**Crystals of four elements and the search for a wanted mean nearest-neighbour distance**

Using PBE in VASP 6.6.1, we calculate the mean nearest-neighbour distance of 10 crystals of four elements one after the other until one reaches 2.592 Å within 0.020 Å.

Each candidate comes with a known mean atomic mass, listed here.

\begin{tabular}{lr}
\hline
candidate & mean atomic mass (u) \\
\hline
AlB3Sb2P2 (Amm2) & 46 \\
Cs2TlBiI6 (Fm-3m) & 144 \\
CaMgCuS3 (P-6) & 37 \\
LaTiSO2 (P4/mmm) & 50 \\
Sc4FeCo3Rh4 (P2/m) & 69 \\
AlAuSeS (R3m) & 84 \\
AlPd2Ir2As (P4mm) & 117 \\
LuTiSeO6 (P312) & 44 \\
Zn4TeSe2S (Aem2) & 72 \\
HfCo2Si4Ge (Pm) & 60 \\
\hline
\end{tabular}

Earlier results for crystals of four elements show that those with a higher mean atomic mass mostly have a larger mean nearest-neighbour distance. This guides the choice of candidates. A first calculation, for AlB3Sb2P2, returns 2.136 Å. Since the result falls short of the target, the next candidate has a higher mean atomic mass. We take AlAuSeS (84 u) and find 2.591 Å. After two runs, AlAuSeS yields 2.591 Å and so meets the target.